## Finding a crystal with a set ionisation energy among films that contain aluminium

Candidates: 12 films that contain aluminium. Target ionisation energy: 6.29 eV, within 0.09 eV. Method: r2SCAN in the unnamed plane-wave code, one candidate at a time. These calculations start from structures relaxed with PBE.

The table lists the band gap for each candidate. The values come from earlier calculations.

| candidate | crystal structure | film | band gap (eV) |
|---|---|---|---|
| GaAlSb2(11-20) | R3m | 8.8 Å | 0.95 |
| ScAlGaN3(010) | C2/c | 13.9 Å | 1.68 |
| AlWMo2N4(010) | Cm | 6.2 Å | 0.24 |
| La2AlFeO6(11-20) | R-3 | 11.1 Å | 1.38 |
| AlGa5N6(10-10) | P31m | 14.4 Å | 2.35 |
| Al2AsP(010) | Cm | 7.9 Å | 1.60 |
| Al4SiC2(11-20) | R-3m | 7.1 Å | 0.48 |
| Al5InN6(10-10) | P31m | 9.6 Å | 2.83 |
| Sc3Al2N5(010) | Immm | 6.6 Å | 1.36 |
| K2NaAlAs2(010) | Ibam | 15.1 Å | 1.15 |
| Al3InSb2P2(010) | Cm | 10.6 Å | 1.10 |
| AlGa2In2As5(11-20) | R3m | 6.3 Å | 0.68 |

Earlier results cover films that contain aluminium. In these, the ionisation energy is mostly higher where the band gap is larger. The search uses this as a guide.

Candidate one is K2NaAlAs2(010). Result: 2.04 eV. The result falls short of the target. So the search moves to a larger band gap, picking Al5InN6(10-10) (2.83 eV). The result is 6.26 eV. The result matches 6.29 eV. This crystal is the answer.